**Sc5GaN6 (C2/m): setting the lattice parameter a by share of Sc replaced by Al**

The question is which share of Sc replaced by Al brings the lattice parameter a of Sc5GaN6 (C2/m) to 15.02 Å, within 0.06 Å. Calculations with PBEsol in VASP 6.6.1 answer it. Runs are possible only at 0, 20, 60, 80 and 100 %.

The search starts at 20 %. The result is 15.97 Å. The value is too high, and one run gives no direction. So the next run is at 60 %. It gives 15.51 Å. The value improved but still misses the target. The search moves on to 80 % and gets 15.27 Å.

The result moved toward the target but did not reach it. A further step, to 100 %, gives 14.98 Å. This matches the target within the tolerance. The search ends here. For an exact 15.02 Å, interpolation between runs suggests about 97.2 %.